We search 14 crystals that contain aluminium for a bulk modulus of 134.96 GPa, within 5.00 GPa. Each candidate is calculated in turn with SevenNet-l3i5+D3(BJ) in SevenNet. The following table gives the formation energy of every candidate. The values come from earlier calculations.

```
candidate	structure	formation energy (eV/atom)
LuAlGa2S6	R3	-1.12
Al2Cd2Se5	P-3m1	-0.65
ZnAl2SnO6	P-3m1	-2.17
YAl3O6	R3	-3.16
AlGa10InAs2P10	P1	-0.23
AlCuNCl	P3m1	-0.81
La5AlO9	R3	-3.41
AlIn3P2O10	P1	-2.06
AlGaIn2O6	P-6m2	-2.07
LaAl2BiO6	P4/mmm	-2.79
Al2GaInSbAs3	Cm	-0.24
La4Lu2ScAlO12	Cm	-3.47
AlGaSbAs	R3m	-0.23
Y2ScAlN4	P-42m	-1.48
```

For crystals that contain aluminium, a higher formation energy mostly goes with a lower bulk modulus. The choice of candidate follows this.

We start with Al2GaInSbAs3, which gives 60.04 GPa.

The value is below the target, so we pick a lower formation energy. AlIn3P2O10 has -2.06 eV/atom and gives 65.06 GPa.

Too low. Next is La4Lu2ScAlO12, whose formation energy is lower at -3.47 eV/atom. The result is 134.90 GPa.

With 134.90 GPa, La4Lu2ScAlO12 meets the target of 134.96 GPa. This took three runs.